**AlP (zinc blende): determination of the biaxial strain in the (110) plane required for a specified maximum zone-centre phonon frequency without LO shift**

This memo sets out a search for the biaxial strain in the (110) plane giving AlP (zinc blende) a maximum zone-centre phonon frequency without LO shift of 446.8 cm⁻¹ within 1.0 cm⁻¹, using PET-MAD-S 1.6 calculations in UPET. Runs are limited to -1.2, 0, +1.2 and +2.4 %, and no intermediate settings are available.

We began at 0 %, which gives 434.2 cm⁻¹. The result falls short of the target, but one run cannot show the trend. A second run at −1.2 % gives 446.4 cm⁻¹. That lies within tolerance, and no further runs are needed.